We sought the biaxial strain in the (001) plane at which the mean nearest-neighbour distance of ZrTi2Pb3O9 (Pmm2) reached 2.0224 Å to within 0.0006 Å, using PBEsol calculations in the unnamed plane-wave code. Only the settings -1, -0.5, 0, +0.5 and +1 % were accessible to the calculations.

We started at 0 %, which gave 2.0167 Å.

The result so far was too low. It is known that stretching a crystal usually moves its atoms apart, so +0.5 % was chosen next and gave 2.0196 Å.

A linear estimate from the last two runs put the target near +0.98 %, so we ran at +1 %, the closest setting available. It gave 2.0225 Å.

This was within the tolerance, and the search ended after three runs.